# Adjusting strain along [110] under uniaxial stress to obtain a given maximum zone-centre phonon frequency without LO shift for GeO2 (rutile)

For GeO2 (rutile), we seek the strain along [110] under uniaxial stress that brings the maximum zone-centre phonon frequency without LO shift to 877 cm⁻¹, allowing a deviation of 2 cm⁻¹. The values come from unnamed-code calculations with r2SCAN+D3(BJ). Calculations are available at -2, -1, 0, +1 and +2 % and at no other settings.

We begin at -2 %, where the calculation yields 890 cm⁻¹.

Too high a value from the first run, made at the end of the available range, leaves only one direction open. The next run therefore uses -1 % and gives 876 cm⁻¹.

Here the result agrees with the target of 877 cm⁻¹ to within the tolerance, and the search closes after two runs.